## The strain along [0001] under uniaxial stress that gives ScTe (NiAs type) a chosen c-axis phonon-limited resistivity at 300 K

The task is to find a strain along [0001] under uniaxial stress for ScTe (NiAs type). At that strain along [0001] under uniaxial stress, the c-axis phonon-limited resistivity at 300 K should be 40.67 μΩ cm, within 0.50 μΩ cm. Calculations with PBEsol in the unnamed plane-wave code answer this. The settings at which a calculation may be performed are restricted to -2.4, -1.2, 0, +1.2 and +2.4 %.

A first calculation at 0 % gives 36.05 μΩ cm.

The value is below the target. The direction is not yet known. A second run at +2.4 % gives 40.63 μΩ cm.

The target is met within the tolerance. That ends the search after two runs.